I search for the pressure at which the lattice parameter b of TlPbI2Br (Pmmm) comes to 5.703 Å, accepting a deviation of 0.006 Å. Each run is an r2SCAN calculation in GPAW. Only the following settings can be computed: 0, 0.5, 1, 1.5 and 2 GPa.

I start at 1 GPa, which gives 5.671 Å.

0.5 GPa is the next setting I try, because the value is too low and pressure usually shortens the lattice parameters. It yields 5.704 Å.

This is within the tolerance, so the search ends here after two runs.